### Target density for PbTiO3 (P4mm): search over strain along [001] under uniaxial stress

This search targets a density of 7.90 g/cm³, within 0.01 g/cm³, for PbTiO3 (P4mm), varying the strain along [001] under uniaxial stress. All runs use PBEsol in GPAW. Calculations are available only at the following settings: -1.5, -0.75, 0, +0.75 and +1.5 %.

A first calculation at 0 % gives 7.97 g/cm³. It is known that stretching a crystal usually lowers its density. As the value was too high, the search moved to +1.5 %, and the result was 7.90 g/cm³. This meets the target within the tolerance. In total, two runs were needed.